## Pressure as a route to a target density in Rb2SeI3Cl3 (R3m)

For Rb2SeI3Cl3 (R3m), the aim is a density of 4.9 g/cm³, within 0.1 g/cm³, and the pressure needed for it is sought through calculations with PBEsol in GPAW 26.7.0. Runs could be performed at 0, 2, 4 and 6 GPa and at no other settings.

The search begins at 0 GPa, which gives 3.9 g/cm³. The value so far was too low. Since pressure raises the density, the next run moved to 2 GPa, which gave 4.4 g/cm³. The last two runs, joined by a straight line, point to about 4.0 GPa. The closest available setting, 4 GPa, gives 4.7 g/cm³. On a straight line through the two latest results, the target falls at about 5.3 GPa, and the run at 6 GPa, the nearest available setting, gives 4.9 g/cm³. The result falls within the tolerance, which concluded the search.